The band gap of YTlBr4 (Cmmm) is to be brought to 2.831 eV, within 0.005 eV, by choosing the strain along [001] under uniaxial stress. Each run is a PBEsol calculation in Quantum ESPRESSO 7.5. Only 0, +0.75, +1.5 and +2.25 % may be used as settings for the runs.

At 0 % the result is 2.762 eV. Since the first run was already at an end of the range and came out too low, all remaining settings lie on one side. +1.5 % is next and gives 2.828 eV. This falls within the tolerance, which ends the search.